A worked search: matching a target substitution energy among aluminium-doped crystals

Here we search 15 aluminium-doped crystals for one with a substitution energy of −2.85 eV, with a tolerance of 0.10 eV. Each step is a PET-OMat-S calculation in UPET 0.3.1 for a single candidate.

The table below lists the change in volume per atom of each candidate, taken from earlier calculations.

```
candidate	crystal structure	defect	change in volume (%)
YSc2Ga2N5	R-3m	Al-doped, cell of 30 atoms	-0.81
Si5Ge2	R3m	Al-doped, cell of 42 atoms	0.64
GeSn	zinc blende	Al-doped, cell of 32 atoms	-1.49
Ge2Sn	P-3m1	Al-doped, cell of 24 atoms	-2.33
BaSi2	P4_332	Al-doped, cell of 48 atoms	0.46
Ga2Pt	antifluorite	Al-doped, cell of 24 atoms	-0.39
HfZn2SnO6	R3	Al-doped, cell of 40 atoms	-1.18
Si8Ge3Sn	P3m1	Al-doped, cell of 36 atoms	0.81
CoSi2	I4/mmm	Al-doped, −0.8% biaxial strain in the (001) plane, cell of 24 atoms	0.90
Ni4As3Se5	R3	Al-doped, cell of 24 atoms	2.65
In	hcp	Al-doped, cell of 36 atoms	-0.83
Th8Cd3Cu	P422	Al-doped, cell of 24 atoms	-0.67
Si3N4	I-43d	Al-doped, cell of 28 atoms	1.74
InBP2	R3m	Al-doped, cell of 28 atoms	-1.84
ZnCdO2	P-4m2	Al-doped, cell of 32 atoms	-2.63
```

A useful pattern from earlier results: among aluminium-doped crystals, a larger change in volume per atom mostly comes with a higher substitution energy. We will use this as a guide.

Our first calculation is for Al-doped ZnCdO2, with a result of −4.24 eV. Too low. The next candidate should have a larger change in volume per atom, so we take Al-doped HfZn2SnO6, at −1.18 %, and get −2.90 eV. We are now close enough to the target of −2.85 eV, and this crystal is the one we wanted.